## Reaching a set mean nearest-neighbour distance in Nb3AsP2 (C2) by varying the biaxial strain in the (100) plane

The question is which biaxial strain in the (100) plane gives Nb3AsP2 (C2) a mean nearest-neighbour distance of 2.5623 Å, to within 0.0008 Å. I answered it with r2SCAN calculations in the unnamed code. Runs are only available at 0, +0.8, +1.6 and +2.4 %.

Starting at +1.6 %: 2.5604 Å. Since stretching a crystal usually moves its atoms apart and the value so far is too low, +2.4 % is the next setting to try. It gives 2.5624 Å.

That is close enough, so the search stops after two runs. For exactly 2.5623 Å, interpolation gives about +2.360 %.